# Searching among crystals that contain zirconium for a given density

Which of 11 crystals that contain zirconium has a density of 5.9 g/cm³, within 0.2 g/cm³? We calculate the density for one candidate at a time, using rVV10 in VASP. The table below gives the mean atomic mass of each candidate, which is known in advance.

```
candidate         mean atomic mass (u)
ZrVS4 (P-3m1)                       45
PbZrO3 (P4mm)                       69
ZrMo3Te8 (Pm)                      117
ZrPdS4 (P2/m)                       54
ZrTeSe (P6_3mc)                     99
ZrPtP2Br2 (Pm)                      85
ZrWMo2Te8 (Pm)                     124
ZrMoSe4 (P-6m2)                     84
ZrIn (P4/nmm)                      103
ZrVTe2S2 (P-6m2)                    77
ZrS3 (P2_1/m)                       47
```

We can make use of earlier results for crystals that contain zirconium. In those, the mean atomic mass and the density mostly rise together, so a higher mean atomic mass points to a higher density.

The search opens with ZrPdS4, whose density turns out to be 4.3 g/cm³. The value is below the target. We therefore choose ZrMoSe4, which has a higher mean atomic mass of 84 u, and obtain 5.9 g/cm³. We are now within the tolerance, so this is the crystal the search was meant to find.